### The number of layers that gives BN (R3m) a chosen minimum direct gap

At which number of layers does the minimum direct gap of BN (R3m) reach 4.53 eV? A deviation of 0.03 eV is allowed. The runs use LDA in PySCF. The geometries were not relaxed in this step. They had been relaxed with rev-vdW-DF2 before. The settings at which a calculation may be performed are restricted to 1, 2, 3 and 5 layers.

A first calculation at 3 layers gives 4.19 eV. Too low so far. One point cannot show the trend. The next run is at 2 layers, and it gives 4.35 eV. Progress, but not enough. The next run goes further, to 1 layer. The result is 4.54 eV. This result is within the tolerance. In total the search used three runs.